# Finding the strain along [001] under uniaxial stress at which TiAlIrRu (P4mm) reaches a wanted maximum zone-centre phonon frequency without LO shift

At which strain along [001] under uniaxial stress does the maximum zone-centre phonon frequency without LO shift of TiAlIrRu (P4mm) reach 433.80 cm⁻¹, within 2.00 cm⁻¹? We answer this with PET-MAD-S 1.6 calculations in UPET 0.3.1. Runs can be performed at -1.5, 0, +1.5 and +3 %, but not at any intermediate setting.

At +3 %, the first result is 398.54 cm⁻¹. The first run used an end setting of the range and gave a value that is too low, so only settings on one side remain. We therefore continue with 0 %, which gives 421.90 cm⁻¹. By a linear estimate the target lies near -1.5 %. The nearest setting we can use is -1.5 %, which gives 432.84 cm⁻¹. This is within the tolerance, so the search ends here after three runs.